The number of layers is varied until the calculated ionisation energy of MoTe2 (P6_3/mmc) comes within 0.01 eV of 5.02 eV. All runs use rVV10 in the unnamed plane-wave code. Runs are restricted to the settings 1, 2, 3 and 4 layers.

The initial run is made at 2 layers and gives 4.94 eV.

The value lies below the target. To establish the direction, a second run is made at 1 layer, with the result 5.01 eV.

As this is within the tolerance of the target value, no further runs were made. The search required two runs.